One candidate at a time, SevenNet-l3i5 calculations in SevenNet 0.13.0 give the density of 12 crystals of space group P4_2/mnm until one reaches 8.0 g/cm³, within 0.2 g/cm³. The mean atomic mass is already known for every candidate:

| candidate | mean atomic mass (u) |
|---|---|
| TiO2 | 26.62 |
| NiF2 | 32.23 |
| Ga3Os | 99.85 |
| Li2TiF6 | 19.53 |
| Al3Co | 34.97 |
| MgSb2O6 | 40.42 |
| LuNi4P2 | 67.38 |
| In3Ru | 111.38 |
| ZnSe | 72.18 |
| CuBi2O6 | 64.17 |
| V8N | 46.84 |
| ZnO | 40.69 |

In earlier results on crystals of space group P4_2/mnm, mean atomic masses and densities mostly rise together: a higher mean atomic mass, a higher density. That guides the choice.

First up: V8N. Result: 6.2 g/cm³. Below target, so ZnSe is chosen for its higher mean atomic mass of 72.18 u. It yields 4.8 g/cm³. The rule of thumb fails for ZnSe, whose result drifted from the target. More than mean atomic mass is at work. To bring the value up, the next candidate has a higher mean atomic mass: In3Ru (111.38 u). It returns 8.0 g/cm³. That matches 8.0 g/cm³ within the tolerance, so this is the crystal.